Setting the share of Br replaced by I for a target formation energy in K4Br3Cl (Im-3m)

For K4Br3Cl (Im-3m), the goal is a formation energy of -1.8394 eV/atom, with a tolerance of 0.0100 eV/atom. The setting to vary is the share of Br replaced by I, and each run is a PBEsol calculation in the unnamed plane-wave code. The available runs cover 0, 33.3, 66.7 and 100 % and nothing in between.

We start at 33.3 % and obtain -1.7592 eV/atom. The value is above the target. One point gives no direction, so we try 66.7 % next and get -1.6966 eV/atom. Since the result moved away from the target, the next run is at 0 %, on the opposite side. It returns -1.8341 eV/atom. This result falls inside the tolerance, and the search stops here.